Calculations with PBEsol in VASP are used to find which of 12 crystals that contain arsenic has a maximum zone-centre phonon frequency without LO shift of 733.13 cm⁻¹ to within 20.00 cm⁻¹, treating one candidate at a time. Earlier calculations provide the mean nearest-neighbour distance for every candidate. These values are given in the following table.

| candidate | structure | mean nearest-neighbour distance (Å) |
|---|---|---|
| In3As2P | I-4m2 | 2.60 |
| Al2In2BiAs3 | Amm2 | 2.56 |
| Ga3AlAs4 | Cm | 2.45 |
| B5SbAs2P2 | I-4m2 | 2.04 |
| B3As2P | Imm2 | 1.99 |
| Ca4BiAs | I4mm | 3.07 |
| In2CuAsS2 | I-4m2 | 2.43 |
| Ga5SbAs4 | R3m | 2.47 |
| K3As | Fm-3m | 3.48 |
| TiIrAs | half-Heusler | 2.54 |
| KMg4As2P | P4/mmm | 2.76 |
| Ga5SbAs3P | R3m | 2.44 |

For crystals that contain arsenic, the maximum zone-centre phonon frequency without LO shift is mostly lower where the mean nearest-neighbour distance is larger, according to earlier results. This relation informs the selection.

Beginning with Ca4BiAs, the calculation yields a maximum zone-centre phonon frequency without LO shift of 228.88 cm⁻¹.

As the value is too low, a candidate with a smaller mean nearest-neighbour distance is selected, namely B5SbAs2P2, with 2.04 Å. Its result is 746.23 cm⁻¹.

This lies within the tolerance, and the crystal is accordingly the one being looked for.